**Searching crystals of space group R3m for a chosen Debye temperature**

Which of 11 crystals of space group R3m has a Debye temperature of 187 K, within 2 K? The Debye temperature is calculated with Stillinger-Weber in LAMMPS 22 Jul 2025, one candidate at a time. The table below gives the mean atomic mass of each candidate, known in advance.

```
candidate	mean atomic mass (u)
ZnCd4Te5	115
Zn2Hg2SeS3	88
Zn5Te4S	87
Zn5Te2Se2S	77
ZnHgSe2	106
Zn6CdTe5Se2	93
Cd5Te2Se2S	101
Hg5Te2Se2S	145
Cd2Hg5Se7	127
Cd2Hg5S7	104
Cd5Te2SeS2	96
```

In crystals of space group R3m, as earlier results show, the Debye temperature mostly falls as the mean atomic mass rises: a higher mean atomic mass goes with a lower Debye temperature. This guides the search. First comes Hg5Te2Se2S, with a Debye temperature of 154 K. Since the value is too low, Cd2Hg5Se7 is chosen next for its lower mean atomic mass, 127 u. It gives 187 K. That matches the target of 187 K, so this is the crystal sought. The search stops here.